# H2C4SN (P2_1/c): pressure for a specified lattice parameter a

The pressure that brings the lattice parameter a of H2C4SN (P2_1/c) to 3.715 Å ± 0.040 Å is sought, using r2SCAN+rVV10 in VASP 6.6.1. Runs are possible only at 0, 2, 4 and 6 GPa.

The first run, at 0 GPa, gives 3.798 Å.
The current value is too high, and pressure usually shortens the lattice parameters. The search therefore moves to 2 GPa. The result there is 3.616 Å.
Look at 0 GPa and 2 GPa. No other setting lies between them. The target of 3.715 Å falls between their results. But both results miss the tolerance. So the search ends with 0 GPa as the closest, at 3.798 Å. Drawing a straight line between the two results gives about 0.9 GPa.